Here's a search through 10 films with (110) faces that contain boron for a surface energy of 2.186 J/m² (tolerance 0.070 J/m²). Each surface energy is a MACE-MPA-0 calculation in MACE 0.3.16, done one candidate at a time. For each candidate, the mean nearest-neighbour distance is already available from earlier calculations:

| candidate | crystal structure | film | mean nearest-neighbour distance (Å) |
|---|---|---|---|
| BaB6(110) | Pm-3m | 9.0 Å | 1.91 |
| CrB(110) | I4_1/amd | 4.1 Å | 1.92 |
| Fe2CoNiB2(110) | Fmm2 | 3.6 Å | 2.00 |
| CrB4(110) | Immm | 4.9 Å | 1.76 |
| CrFeB8(110) | P2/m | 5.0 Å | 1.75 |
| BSbO4(110) | I4_1/amd | 4.4 Å | 1.61 |
| AlB2P3(110) | Cmc2_1 | 5.2 Å | 1.98 |
| Fe3NiB2(110) | Fmm2 | 3.6 Å | 2.01 |
| AlRe2B2(110) | Cmmm | 11.7 Å | 2.07 |
| MnCoB4(110) | Pmm2 | 9.4 Å | 1.81 |

What helps here is that, in earlier results for films with (110) faces that contain boron, a larger mean nearest-neighbour distance has mostly come with a higher surface energy. So the mean nearest-neighbour distance can guide which one to check. The first candidate is CrB(110), and its surface energy comes out at 3.093 J/m². Too high. Moving to a smaller mean nearest-neighbour distance, the next candidate is CrFeB8(110) (1.75 Å), which gives 1.971 J/m². Going by a straight line through the last two results, the target sits at roughly 1.78 Å in mean nearest-neighbour distance. Next is CrB4(110) (1.76 Å), the closest match left, at 2.225 J/m². It's within the tolerance, so this is the one. Total: three runs.